Screening crystals of space group Fm-3m for a specified maximum zone-centre phonon frequency without LO shift

Out of 9 crystals of space group Fm-3m, I looked for one with a maximum zone-centre phonon frequency without LO shift of 510.4 cm⁻¹, within 20.0 cm⁻¹. Each candidate was calculated in turn using PBE in the unnamed plane-wave code.

The table below lists the mean nearest-neighbour distance of each candidate, taken from earlier calculations.

| candidate | mean nearest-neighbour distance (Å) |
|---|---|
| KLaTi2O6 | 2.127 |
| MnNi6O8 | 2.011 |
| ScPb2SbO6 | 2.188 |
| Cs2LiYCl6 | 2.870 |
| Ba2NaRuO6 | 2.142 |
| Cs3AlF6 | 2.254 |
| LiOsSn2O6 | 2.085 |
| Cs2InCuI6 | 3.142 |
| Sr2HfFeO6 | 2.090 |

Previous results indicate that, for crystals of space group Fm-3m, those with a larger mean nearest-neighbour distance tend to have a lower maximum zone-centre phonon frequency without LO shift. I used this to select the candidates.

For the first candidate, Cs2LiYCl6, the maximum zone-centre phonon frequency without LO shift is 266.4 cm⁻¹. The value is below the target, so the next candidate has a smaller mean nearest-neighbour distance. This is Cs3AlF6 (2.254 Å), which gives 516.6 cm⁻¹. Cs3AlF6 meets the target with 516.6 cm⁻¹, so the search ended after two runs.